Among 9 films with (11-20) faces, which one reaches a surface energy of 1.1 J/m², within 0.1 J/m²? Candidates are calculated one by one with PET-OMAD-S in UPET 0.3.1. For each candidate, the mean nearest-neighbour distance is available from earlier calculations:

\begin{tabular}{lrrr}
\hline
candidate & crystal structure & film & mean nearest-neighbour distance (Å) \\
\hline
HfTaC2(11-20) & R-3m & 4.8 Å & 2.173 \\
TiBeB(11-20) & P-6m2 & 6.6 Å & 1.992 \\
Al2GaP2N(11-20) & P3m1 & 5.5 Å & 2.099 \\
Mg2PBr(11-20) & R3m & 4.2 Å & 2.434 \\
Mg2AsI(11-20) & R3m & 8.8 Å & 2.592 \\
MgZnSe2(11-20) & P3m1 & 8.2 Å & 2.431 \\
MoSi3C4(11-20) & P3m1 & 4.7 Å & 1.833 \\
Ba2Ag2CS(11-20) & P-6m2 & 6.4 Å & 2.569 \\
ZnSnN2(11-20) & P-6m2 & 5.5 Å & 2.053 \\
\hline
\end{tabular}

For films with (11-20) faces, earlier results suggest that a larger mean nearest-neighbour distance usually comes with a lower surface energy, so the choice follows that trend.

I began with MoSi3C4(11-20) and got a surface energy of 2.4 J/m².

Too high. Moving to a larger mean nearest-neighbour distance, the next candidate is Al2GaP2N(11-20) at 2.099 Å, giving 0.8 J/m².

The last two results, joined by a straight line, reach the target at a mean nearest-neighbour distance of about 2.049 Å. So next is ZnSnN2(11-20), with 2.053 Å, giving 1.1 J/m².

With that, the search is over, since this crystal meets the target within tolerance.